Search over biaxial strain in the (0001) plane for a target in-plane stress of AlCuAsCl (R3m)

The aim was to find the biaxial strain in the (0001) plane at which the in-plane stress of AlCuAsCl (R3m) reached 1.492 GPa, within 0.300 GPa. Each run was a vdW-DF-cx calculation in SIESTA 5.4.2. Runs were possible only at -2.4, -1.2, +1.2 and +2.4 %.

The first run, at −1.2 %, gave −1.410 GPa. At this point the result was too low. It is known that more stretching needs more tensile stress, so the search moved to +1.2 %. This gave 1.337 GPa. This met the target within the tolerance. In all, two runs were made.